Which of 13 crystals that contain aluminium has a band gap of 2.51 eV, within 0.10 eV, is settled here by calculating the candidates one after another with PBE in Quantum ESPRESSO 7.5. Before these calculations, all structures were relaxed with PBEsol. Each candidate's mean atomic mass is known in advance, as the following table shows.

```
candidate           mean atomic mass (u)
AlGa4BN6 (P3m1)                       33
YSc2AlN4 (R3m)                        33
Al3CoNiCu (P3m1)                      44
LaAl3C3 (P6_3/mmc)                    37
Al7Cu (Pmmm)                          32
AlGa3Sb4 (P-43m)                      90
Al2InN3 (P-3m1)                       35
NbAlO4 (C2/m)                         31
AlTc2 (I4/mmm)                        74
BaAl2 (P4/nmm)                        64
YAl3O6 (R3)                           27
ZnAlGaO4 (R3m)                        32
Al6Cu2Ru (Cmcm)                       43
```

Among crystals that contain aluminium, a higher mean atomic mass has mostly gone with a smaller band gap in earlier results, and the choice of candidates follows this.

1. A first calculation for AlTc2 yields 0.00 eV.
2. The result is too low, so the next candidate should have a lower mean atomic mass: Al3CoNiCu, at 44 u, which gives 0.00 eV.
3. Since the value is too low, a crystal with a lower mean atomic mass is chosen next. This is YAl3O6, with 27 u, and it gives 5.12 eV.
4. Too high a result points to a higher mean atomic mass, and Al6Cu2Ru, at 43 u, is calculated next, yielding 0.00 eV.
5. A straight line through the last two results puts the target at a mean atomic mass of about 35 u. Of the candidates left, Al2InN3 comes nearest at 35 u, and it gives 2.57 eV.

Since the result is close enough to the target of 2.51 eV, this is the crystal sought, found after five runs.